Which of 11 crystals of space group Pmn2_1 had a shear modulus of 66 GPa, within 2 GPa? We calculated one candidate after another with SevenNet-l3i5 in SevenNet. Each candidate's mean nearest-neighbour distance, taken from earlier calculations, is given in the table.

| candidate | mean nearest-neighbour distance (Å) |
|---|---|
| SrSn2PbO6 | 2.18 |
| MnCo2WP2 | 2.27 |
| InNi2Bi | 2.64 |
| NbCo2NiSi2 | 2.35 |
| InCuAgSn | 2.73 |
| MnFeCo2P2 | 2.22 |
| Mg2GaAgS4 | 2.37 |
| MnCo2MoP2 | 2.27 |
| HfNiSi2 | 2.47 |
| NiPdSi2 | 2.35 |
| Ir2SiGe | 2.47 |

The choice was guided by earlier results for crystals of space group Pmn2_1: a larger mean nearest-neighbour distance mostly went with a lower shear modulus.

1. For the first candidate, MnCo2MoP2, the shear modulus came out as 58 GPa.
2. Too low: the next choice was MnFeCo2P2, whose mean nearest-neighbour distance was smaller at 2.22 Å. The result was 60 GPa.
3. To bring the value up, we picked SrSn2PbO6, with a smaller mean nearest-neighbour distance of 2.18 Å, and obtained 67 GPa.

That matched the target of 66 GPa, so the search stopped after three runs.